## Tuning the band gap of BN (P6_3/mmc) by biaxial strain in the (0001) plane

The aim here is to find the biaxial strain in the (0001) plane at which the band gap of BN (P6_3/mmc) reaches 3.321 eV, within 0.010 eV. The calculations use LDA in Quantum ESPRESSO. Only the settings -1, 0, +1 and +2 % were available for the calculations.

Starting with 0 %, we get 3.397 eV. This is too high, but a single point does not show the direction, so we make a second run at -1 %. The result is 3.480 eV. A linear estimate from the last two runs puts the target near +0.9 %, so we run at +1 %, the closest setting available, and get 3.323 eV. With this result inside the tolerance, we can stop the search.